Which biaxial strain in the (001) plane gives Zr3HfO8 (P1) a band gap of 4.440 eV, within 0.010 eV? We answer this with r2SCAN+rVV10 calculations in VASP. The calculations start from crystal structures that r2SCAN has already relaxed. We restrict the search to -0.75, 0, +0.75 and +1.5 %, since these are the only settings at which a run is possible.

Our first setting is 0 %. It gives 4.388 eV.

Too low. With only one run we lack a direction, so we calculate at −0.75 % and find 4.447 eV. This result meets the target within the tolerance, and the search ends.